Using VASP 6.6.1 with HSEsol, we search for the biaxial strain in its plane at which the minimum direct gap of PbSe (single layer) equals 1.81 eV within 0.01 eV. The geometries come from an earlier relaxation with PBE. Calculations are possible at -1.2, 0, +1.2 and +2.4 %, but not at any setting in between.

We start at -1.2 %, which gives 1.69 eV. At the extreme setting the value is too low. With no setting further out to try, the search has to continue on the opposite side, and 0 % is the next candidate. Its result is 1.77 eV. The last step went in the right direction but not far enough, so the next run is at +2.4 %. It gives 1.90 eV. A straight line through the last two runs reaches the target at about +0.7 %. The nearest available setting is +1.2 %, which gives 1.84 eV. Neither 0 % nor +1.2 % gives a result within the tolerance, even though the target of 1.81 eV lies between them and they are adjacent settings. The closest result is that of +1.2 %, namely 1.84 eV, and a linear estimate places the target at about +0.7 %.